### Which biaxial strain in the (100) plane brings ZrNb2N3 (Immm) to the desired in-plane stress

At which biaxial strain in the (100) plane does the in-plane stress of ZrNb2N3 (Immm) reach 5.7 GPa, within 1.0 GPa? To answer this I ran calculations with PET-OMat-S in UPET. Runs are possible only at the following settings: -2.4, -1.2, +1.2 and +2.4 %.

A first run at +2.4 % gave a value of 10.5 GPa. With the result too high, I relied on the fact that more stretching needs more tensile stress. That points towards −1.2 %, which gave −5.9 GPa. A linear estimate from the last two runs places the target at about +1.3 %. I ran the nearest available setting, +1.2 %, and obtained 5.4 GPa. With this result the target is met within the tolerance, after three runs.

The runs described above are listed below in the order in which they were made.

| strain (%) | in-plane stress (GPa) |
|---|---|
| 2.4 | 10.5 |
| −1.2 | −5.9 |
| 1.2 | 5.4 |